For NbPtS4 (single layer), a work function of 5.51 eV is wanted, within 0.01 eV. The biaxial strain in its plane that gives it is found from vdW-DF-C09 calculations in SIESTA 5.4.2. Runs are possible only at 0, +1.2, +2.4 and +4.8 %.

The search is started at 0 %. The result is 5.23 eV. Too low a value was returned by the first run. That run had been made at an extreme setting. For this reason the remaining candidates all lie on one side, and +1.2 % is taken next. The result is 5.31 eV. By a linear estimate, about +4.2 % is needed. This is rounded to +4.8 %. There, 5.51 eV is obtained. This lies within the tolerance of the target. The search is finished after three runs.